The task in this entry is to find the biaxial strain in the (001) plane at which the band gap of Sr2ZrSnO6 (I4/m) comes to 6.473 eV, with a tolerance of 0.020 eV. I use PBE0@PBE in GPAW. Before these calculations I relaxed the crystal structures with a different method, r2SCAN. The available settings are limited to 0, +0.75, +1.5 and +2.25 %. No other settings can be run.

At 0 % the result is 6.785 eV. The first run used a setting at one end of the available range, and its result was too high. Only the settings on one side of it are left, so I run +0.75 % next. It gives 6.694 eV. From the last two runs, a straight line points to about +2.57 %. At +2.25 %, the nearest available setting, the result is 6.479 eV. This result lies close enough to 6.473 eV, and the search ends after three runs.